## Among crystals that contain boron, a crystal with the wanted mean nearest-neighbour distance

Which of 10 crystals that contain boron has a mean nearest-neighbour distance of 2.26 Å, within 0.02 Å? To answer this, we run PBE+D3(BJ) calculations in GPAW, one candidate at a time.

The table below lists the known mean atomic mass of each candidate.

```
candidate        mean atomic mass (u)
InBN2 (P-4m2)                   38.41
InB2P3 (P-6m2)                  38.23
AlB5P6 (P-6m2)                  22.24
AlB3SbN3 (P3m1)                 27.90
AlB3AsN3 (P3m1)                 22.04
ScB7P8 (P-6m2)                  23.03
AlB3N4 (Pmm2)                   14.43
AlBBiAs (R3m)                   80.42
AlB5PN5 (Cm)                    15.17
B3SbN4 (Pmm2)                   26.28
```

Earlier results for crystals that contain boron show that those with a higher mean atomic mass mostly have a larger mean nearest-neighbour distance. I use this to guide the choice. We begin the search with ScB7P8. Its mean nearest-neighbour distance comes out as 1.90 Å. With the result below the target, we turn to a higher mean atomic mass. The candidate InBN2 has a mean atomic mass of 38.41 u and gives 1.78 Å. The rule of thumb fails for InBN2, whose result lies further from the target. Clearly the mean atomic mass does not tell the whole story, and the search goes on. To raise the result, we look for a crystal with a higher mean atomic mass. AlBBiAs, at 80.42 u, gives 2.25 Å. This matches 2.26 Å within the tolerance, so the search ends here after three runs.